It was to be found at which biaxial strain in the (10-10) plane the band gap of InGaZnO4 (R3m) comes to 2.981 eV, within 0.007 eV. For this, calculations were run with HSE06 in VASP 6.6.1. Structural relaxation had been carried out beforehand with r2SCAN. Only -1, -0.5, 0, +0.5 and +1 % are available as settings for these runs.

A first run was made at 0 % and gave 2.957 eV. Too low a value was obtained, and one run does not show which way to go. A second run at +1 % gave 2.860 eV. This moved away from the target, and the next run was made on the other side, at -0.5 %. It gave 2.977 eV. The tolerance is met by this value, so the search was concluded.